For Be2C (Fm-3m), the aim is to find the shear strain ε_xy at which the energy above the undeformed crystal becomes 1.3 meV/atom, within 0.3 meV/atom. This was done with PBEsol, using the unnamed plane-wave code. I should say that runs are possible at +0.29, +0.57, +0.86, +1.14, +1.43, +1.71 and +2 % and at nothing in between.

The first run was at +1.14 %, with a result of 2.3 meV/atom. The value so far is too high. Since the energy rises as the crystal is deformed further, the next setting belongs on the side that corrects this, so I tried +0.57 %, which gives 0.6 meV/atom.

Between +0.57 % and +1.14 % the result passes the target, so +0.86 % was next. It came out at 1.3 meV/atom. This result is close enough to 1.3 meV/atom, so no further runs are needed. The search took three runs in total.

For reference, this is the full list of runs, in the same order as they were carried out.

```
strain (%)  energy above the undeformed crystal (meV/atom)
1.14                                                   2.3
0.57                                                   0.6
0.86                                                   1.3
```